Which of 11 crystals of space group C2/c has an electronic permittivity of 3.4, to within 0.1? We calculate the electronic permittivity with PBEsol in VASP 6.6.1, one candidate at a time.

Earlier calculations give the following values of band gap for the candidates.

\begin{tabular}{lr}
\hline
candidate & band gap (eV) \\
\hline
AsO2 & 2.051 \\
CdSi2SnO6 & 2.991 \\
BiO2 & 1.118 \\
Li2CO3 & 5.014 \\
SbO2 & 2.203 \\
NaLiNb2O6 & 3.808 \\
NaMgBO3 & 3.672 \\
MgSiO3 & 4.565 \\
CsLuC2O6 & 4.298 \\
RbNaTiO3 & 3.558 \\
Mg3Al2N4 & 2.779 \\
\hline
\end{tabular}

Among crystals of space group C2/c, a larger band gap has mostly gone together with a lower electronic permittivity in earlier results, and this guides our choice.

First we calculate SbO2 and find 5.4.

Too high, then, and so the next candidate should have a larger band gap. We take NaMgBO3 (3.672 eV) and find 2.7.

By a straight-line estimate, we want a band gap of about 3.291 eV. The remaining candidate closest to this is RbNaTiO3, at 3.558 eV, and it gives 3.4.

This is the crystal we were looking for, and the search ends here after three runs.